**A band gap to order: picking from crystals that contain chlorine**

Which of 11 crystals that contain chlorine has a band gap of 5.96 eV, within 0.20 eV? To find out, the band gap is calculated with rSCAN in Quantum ESPRESSO, one candidate at a time. The atomic positions and cell shapes were taken from PBEsol relaxations done beforehand.

What is known in advance is the mean atomic mass of each candidate, given in the following table.

| candidate | structure | mean atomic mass (u) |
|---|---|---|
| Au2ICl | P3m1 | 139.1 |
| NaLiCl2 | P4/mmm | 25.2 |
| NaLi3Cl4 | Pm-3m | 23.2 |
| KCl | rock salt | 37.3 |
| LiAgCl2 | P4/mmm | 46.4 |
| K2PdBrCl3 | Amm2 | 53.0 |
| Cu2ICl | P3m1 | 72.4 |
| NaAgCl2 | P4/mmm | 50.4 |
| CsRbCl2 | P4/mmm | 72.3 |
| Na3LiCl4 | Pm-3m | 27.2 |
| RbAgCl2 | P4/mmm | 66.1 |

A pattern from earlier results for crystals that contain chlorine helps here: those whose mean atomic mass is higher mostly have a band gap that is smaller.

First up is LiAgCl2, which gives 1.90 eV. The result lies below the target. We move to a crystal with a lower mean atomic mass, NaLi3Cl4 (23.2 u), and get 6.72 eV. The last two results, taken along a straight line, suggest a mean atomic mass of about 26.9 u. Among the remaining candidates, Na3LiCl4 with 27.2 u lies closest. Its result is 6.05 eV. That matches the target of 5.96 eV within the tolerance, so the search ends with this crystal.